### Exercise: tuning the density of ZrSiTe (P4/nmm) through the biaxial strain in the (100) plane

Problem: at which biaxial strain in the (100) plane does the density of ZrSiTe (P4/nmm) reach 6.70 g/cm³, within 0.01 g/cm³? We answer this with calculations using PET-OMat-S+D3(BJ) in UPET. The allowed settings are -0.5, 0, +0.5 and +1 %, and no others.

Start with a run at 0 %. This gives 6.75 g/cm³. The value so far is too high. We know that stretching a crystal usually lowers its density. This tells us which side to search. The next setting is +1 %, and it gives 6.65 g/cm³. We draw a straight line through the last two results. It meets the target near +0.50 %. We run at +0.5 %, the closest setting, and get 6.70 g/cm³. The result agrees with the target 6.70 g/cm³ within the tolerance. We stop after three runs.

All runs from this exercise are collected in the following table. The order is the order of calculation.

| strain (%) | density (g/cm³) |
|---|---|
| 0 | 6.75 |
| 1 | 6.65 |
| 0.5 | 6.70 |